To find which of 11 crystals of space group P-43m reaches a longitudinal speed of sound of 3.3 km/s to within 0.1 km/s, candidates were calculated in turn using PET-MAD-S 1.6 as implemented in UPET 0.3.1.

The volume per atom of each candidate is known from earlier calculations and is listed in the following table.

\begin{tabular}{lr}
\hline
candidate & volume per atom (Å³) \\
\hline
Cd4Te3Se & 33.62 \\
In4AsN3 & 18.32 \\
Cs4SeS4 & 37.79 \\
Li3NbS4 & 28.05 \\
Mg4SnN4 & 12.99 \\
Mg3ZnSe4 & 25.41 \\
Zr4PdPt3Ge4 & 19.58 \\
Ge5C3 & 14.35 \\
Ga3InAs4 & 24.21 \\
Hf4PdPt3Ge4 & 19.06 \\
Cd4TeSe3 & 30.42 \\
\hline
\end{tabular}

In earlier results for crystals of space group P-43m, the longitudinal speed of sound mostly falls as the volume per atom rises, and this relation guided which candidate came next.

The initial candidate, Cs4SeS4, has a calculated longitudinal speed of sound of 2.6 km/s. Since the value falls short of the target, the next candidate is Cd4Te3Se, whose volume per atom is smaller at 33.62 Å³. Its result is 3.2 km/s. This crystal is therefore the one that was sought, and the search ended there.